Question: at which pressure does the lattice parameter a of CoSi2 (fluorite) reach 5.333 Å, within 0.003 Å? Answered with LAK calculations in VASP 6.6.1. Calculations can be done at 0, 1.5, 3, 4.5 and 6 GPa only.

At 4.5 GPa the calculation gives 5.304 Å. Current value: too low. It is known that pressure usually shortens the lattice parameters. This points to 3 GPa as the next setting, and it gives 5.317 Å. Drawing a straight line through the last two results gives about 1.2 GPa. 1.5 GPa is the nearest setting and yields 5.331 Å. That lies close enough to the target of 5.333 Å, and the search stops here after three runs.